Using r2SCAN in VASP 6.6.1, we calculate the effective hole mass of 10 crystals of space group Amm2 one at a time until one reaches 0.467 mₑ, within 0.050 mₑ.

The table lists the band gap of every candidate, taken from earlier calculations.

```
candidate   band gap (eV)
Ga8As5P3            1.401
In8As5P3            0.396
Al3BP4              1.273
Al8As5P3            1.711
NaLaZr2O6           3.933
NaLiTa2Se6          1.224
Al3InO4             2.449
KYTi2O6             2.529
Al4Sb3As            0.846
Na4SeS              2.188
```

Earlier results on crystals of space group Amm2 point to a trend: where the band gap is larger, the effective hole mass is mostly larger. This trend guides the choice.

First we calculate Al8As5P3, which gives an effective hole mass of 0.332 mₑ.

The result falls short, so we pick Al3InO4, whose band gap is larger at 2.449 eV. We obtain 0.979 mₑ.

Joining the last two results with a straight line, we expect the target near a band gap of 1.865 eV. The nearest candidate left is Na4SeS, with 2.188 eV. It yields 0.563 mₑ.

The three runs do not produce a match. We expect the wanted crystal to have a band gap between 1.711 eV and 2.188 eV, based on the results so far and the guiding rule, yet no untried candidate falls between these values. The closest result remains 0.563 mₑ, for Na4SeS.